The exercise asked which of 11 crystals with the cubic perovskite structure had a volume per atom of 55.73 Å³, within 2.00 Å³. The volume per atom was calculated with revPBE in GPAW, one candidate at a time. The mean atomic mass of each candidate was already known and was listed in the table below.

```
candidate  mean atomic mass (u)
BaNbO3                     55.6
TlPbI3                    158.5
CsPbI3                    144.2
SrSnO3                     50.9
BaRuO3                     57.3
SrTiO3                     36.7
PbZrO3                     69.3
BaTiO3                     46.6
BaZrO3                     55.3
CaSnO3                     41.4
CaZrO3                     35.9
```

For crystals with the cubic perovskite structure, earlier results indicated that a higher mean atomic mass mostly went with a larger volume per atom. We used this to choose among the candidates.

We began with PbZrO3 and obtained 14.83 Å³. The last value fell short of the target, so TlPbI3, with its higher mean atomic mass of 158.5 u, was calculated next, giving 53.83 Å³. This crystal fell within the tolerance, so the search was complete after two runs.